For HfSiO4 (I4_1/amd), the transverse strain should be 0.555 %, within 0.050 %. Which strain along [110] under uniaxial stress gives this? r2SCAN calculations in VASP are used to find out. The available settings are -1.5, -0.75, +0.75 and +1.5 %, and no others.

At +1.5 %, the first run gives -0.535 %. So far the value is too low. Since a crystal that is stretched in one direction usually shrinks across it, we move to +0.75 %. The result is -0.269 %. A linear estimate from the last two runs gives about -1.57 %. The closest setting we can use is -1.5 %. The result is 0.547 %. The run at -1.5 % gives 0.547 %, which meets the target of 0.555 %.

The runs are collected in the following table, in the order they were made.

| strain (%) | transverse strain (%) |
|---|---|
| 1.5 | -0.535 |
| 0.75 | -0.269 |
| -1.5 | 0.547 |